Which of these 11 crystals that contain nickel has an effective electron mass of 0.89 mₑ, within 0.20 mₑ? We calculate the effective electron mass one candidate at a time with PBE in CP2K. For each candidate, the band gap is already known from earlier calculations, as listed here.

| candidate | band gap (eV) |
|---|---|
| LiInNi2F8 (I422) | 1.0 |
| LiNiClO6 (P312) | 1.0 |
| ZrNiGe (half-Heusler) | 0.7 |
| Ti2Ni2N3F3 (R3) | 0.4 |
| HfNiSi (half-Heusler) | 0.7 |
| Na2NiCl4 (Pbam) | 1.4 |
| Na2NiO2 (I4/mmm) | 1.1 |
| LuNiP (half-Heusler) | 0.5 |
| Zr4NiPd3Sn4 (P-43m) | 0.4 |
| TiNiGe (half-Heusler) | 0.6 |
| Rb3KNi2O4 (Amm2) | 1.1 |

The choice follows a trend seen for crystals that contain nickel. Earlier results show that a larger band gap mostly comes with a larger effective electron mass. For LuNiP, the first candidate, the effective electron mass is 0.64 mₑ. Since that is too low, we choose TiNiGe, with a larger band gap of 0.6 eV, and obtain 0.94 mₑ. The search stops with this crystal, since it is the one we were looking for.